**Search for a wanted minimum direct gap among crystals of four elements**

The goal is a minimum direct gap of 0.42 eV, within 0.07 eV, and the candidates are 12 crystals of four elements. Calculations with HSE06 in VASP 6.6.1 are done for one candidate at a time. Structural relaxation was done in advance with rev-vdW-DF2, and these calculations start from the relaxed structures.

The table below lists the mean atomic mass of each candidate, which is already known.

\begin{tabular}{lrr}
\hline
candidate & structure & mean atomic mass (u) \\
\hline
GeSnSb4Te8 & R-3m & 121.37 \\
Ge4TeSeS2 & Pm & 70.15 \\
GeBi2As2I2 & R-3m & 127.75 \\
MgGe2SnO4 & I4mm & 44.03 \\
InGe2SbS5 & P3m1 & 60.24 \\
ZrHfSnSe6 & P3m1 & 95.81 \\
Ge2Sb2Se2S3 & P3m1 & 71.43 \\
MgTi2GeO6 & R3 & 28.87 \\
W3MoSe3S5 & P3m1 & 87.06 \\
Al2TlPC & P4mm & 60.27 \\
Ge2Sn2SeS7 & P3m1 & 57.17 \\
Sc2GeSb2Se7 & P-3m1 & 79.90 \\
\hline
\end{tabular}

The selection is guided by a trend seen in earlier results for crystals of four elements: a higher mean atomic mass mostly comes with a smaller minimum direct gap. We start with Sc2GeSb2Se7, which gives 0.77 eV. That is too high. A candidate with a higher mean atomic mass is needed, so ZrHfSnSe6 (95.81 u) comes next and gives 1.62 eV. For ZrHfSnSe6, the value moved away from the target rather than toward it. The mean atomic mass is therefore not all that counts, and the search goes on. Since the value is too high, the next choice is GeBi2As2I2, with a higher mean atomic mass of 127.75 u. The result is 0.45 eV. This is the crystal the search was looking for.